## Selecting from crystals that contain ruthenium by bulk modulus

The aim is to find, among 11 crystals that contain ruthenium, one with a bulk modulus of 122.10 GPa (tolerance 5.00 GPa). Candidates are calculated one by one using PET-OMat-S in UPET 0.3.1.

Values of volume per atom from earlier calculations are listed for every candidate below.

```
candidate          volume per atom (Å³)
Co7Ru (Cmm2)                     11.145
Al6CoNiRu (P-3m1)                15.741
AgRu3 (I4/mmm)                   14.569
NiIr2RuSi8 (Cm)                  14.991
CoPtRuSi6 (P3m1)                 14.764
Ni3RuSn4 (R3)                    16.686
NiRhRu2 (P3m1)                   13.239
IrRuSiGe (Pmn2_1)                14.596
Sc4Al3Ru (Im-3m)                 18.453
Co3RuSi8 (C2/m)                  13.572
NbRuO4 (Cmmm)                    11.545
```

Earlier work on crystals that contain ruthenium suggests that their volumes per atom and bulk moduli mostly move in opposite directions, a larger volume per atom going with a lower bulk modulus. That guided the selection here. Starting with NiRhRu2, the calculated bulk modulus is 250.31 GPa. As the result exceeds the target, the next candidate has a larger volume per atom. Sc4Al3Ru (18.453 Å³) yields 93.14 GPa. Draw a straight line through the last two results. It reaches the target near a volume per atom of 17.492 Å³. The closest remaining candidate is Ni3RuSn4 (16.686 Å³), and it gives 118.82 GPa. At 118.82 GPa, Ni3RuSn4 is close enough to 122.10 GPa, which concludes the search after three runs.